Which of 13 crystals of 5 elements has an effective electron mass of 0.743 mₑ, within 0.100 mₑ? We calculate the effective electron mass one candidate at a time with LAK in VASP. All crystal structures used here come from an earlier relaxation with r2SCAN.

The table below lists the band gap for each candidate, as known from earlier calculations.

| candidate | structure | band gap (eV) |
|---|---|---|
| BaSrZrTiO6 | Pmmm | 2.9 |
| CsKPO3F | Pnma | 5.3 |
| BaCaGe2H4O8 | I-4 | 4.9 |
| Al2In2SbAs2P | Pm | 0.9 |
| YScTaNbO8 | P2 | 4.3 |
| Cd3HgPb2Te4Se2 | Cm | 1.3 |
| Bi2Sb2Te4SeS | Cm | 0.8 |
| BaSrZrTiO6 | Pmm2 | 2.9 |
| MgCd4HgSeS5 | Cm | 1.7 |
| SrHf2Si6PbO18 | P312 | 4.6 |
| LuYTaNbO8 | P2 | 4.1 |
| CaMg4PbS6O24 | P-3 | 5.6 |
| Cs3KP2O6F2 | Pmn2_1 | 5.2 |

For crystals of 5 elements, earlier results mostly pair a larger band gap with a larger effective electron mass. Candidates are picked with this in mind.

A first run on Al2In2SbAs2P yields 0.159 mₑ. The value lies below the target. Next is MgCd4HgSeS5, whose band gap of 1.7 eV is larger, and it gives 0.180 mₑ. With the result too low, we turn to BaSrZrTiO6 (Pmmm), which has a larger band gap (2.9 eV). Result: 0.685 mₑ. With this result, the crystal that was looked for is found after three runs.